For GeTe (R3m), we ask which biaxial strain in the (0001) plane gives a density of 6.128 g/cm³, with a tolerance of 0.010 g/cm³, and answer it with PBEsol runs in SIESTA. Runs can be performed at -2, -1, 0, +1 and +2 %, but not at any intermediate setting.

Our first run is at 0 % and gives 6.158 g/cm³.

So far the value is too high. We know that stretching a crystal usually lowers its density, so the search continues with +1 % and obtains 6.086 g/cm³. The search ends without a match. Results for 0 % and +1 %, two adjacent settings, enclose 6.128 g/cm³ but both miss the tolerance. We report 0 %, at 6.158 g/cm³, as the closest, and estimate from a straight line that the target would be reached at about +0.4 %.